# Band gap of CaO (rock salt) as a function of shear strain between [110] and [001]

Target: a band gap of 3.47 eV (within 0.01 eV) for CaO (rock salt). The shear strain between [110] and [001] is varied and each setting is calculated with PBEsol in the unnamed plane-wave code. Calculations are available only at 0, +1.8, +3.6 and +5.4 %.

The first run, at 0 %, gives 3.54 eV.

Because the first run, at the end of the range, gave too high a value, all remaining candidates lie on one side. The next is +3.6 %, with a result of 3.48 eV.

With this run the target of 3.47 eV is reached within the tolerance, after two runs in all.